The aim is to find the biaxial strain in the (0001) plane at which the volume per atom of NaAlO2 (R-3m) reaches 9.767 Å³, to within 0.040 Å³. Calculations with PBE in VASP are used for this. The choice of setting is confined to -2.4, -1.2, 0, +1.2 and +2.4 %.

At +1.2 %, the first result is 9.958 Å³. Current value: too high. As stretching a crystal usually gives it more volume, the search turns to −1.2 %, which returns 9.561 Å³. A straight line through the last two runs reaches the target at about 0.0 %. The nearest available setting is 0 %, which gives 9.759 Å³. The result is close enough to the target, and no further runs are needed.